The aim was to find the shear strain between [0001] and [1-100] at which the minimum direct gap of CdS (wurtzite) reached 2.123 eV, within 0.005 eV. Calculations with HSE06@PBE in GPAW were used. Structure relaxation had been done earlier with PBEsol. Runs were possible only at 0, +2.25, +4.5 and +6.75 %.

The search started at +2.25 %, which gave 2.101 eV.

One run below the target left the direction open, so the next was made at 0 %. It gave 2.125 eV.

The tolerance was met at this point, and the search for 2.123 eV was complete.

Between the runs, 2.123 eV itself corresponded to about +0.19 %, by interpolation.